Here we search for one setting. What pressure brings the Drude plasma energy of PdTe2 (CdI2 type) to 5.764 eV? We accept any result within 0.040 eV. The runs use VASP with PBE. The available settings are 0, 1.5, 3 and 6 GPa. No values in between can be computed here.

First try: 0 GPa. This gives 5.292 eV. We started at the extreme setting. The value was too low. So we can only move in one direction, and 1.5 GPa comes next. It gives 5.579 eV. A linear estimate from the last two runs puts the target near 2.5 GPa. We take the closest setting we have, 3 GPa. The result is 5.782 eV. This is within the tolerance, and the search ends. In total we made three runs.

All runs are collected in the following table. They appear in the order in which they were done.

```
pressure (GPa)  Drude plasma energy (eV)
0                                  5.292
1.5                                5.579
3                                  5.782
```